**Search over biaxial strain in the (001) plane for a chosen in-plane stress of WSnO5 (Pm)**

The question was at which biaxial strain in the (001) plane the in-plane stress of WSnO5 (Pm) would be 4.3 GPa, with a tolerance of 0.4 GPa. It was answered by runs with PBEsol in the unnamed code. Calculations could be carried out only at -1.6, -0.8, +0.8 and +1.6 %.

A first calculation at +0.8 % yielded 2.1 GPa.

+1.6 % was tried next and gave 4.1 GPa. It had been chosen because the value was too low and because more stretching needs more tensile stress.

This lay within the tolerance, and no further settings were tried.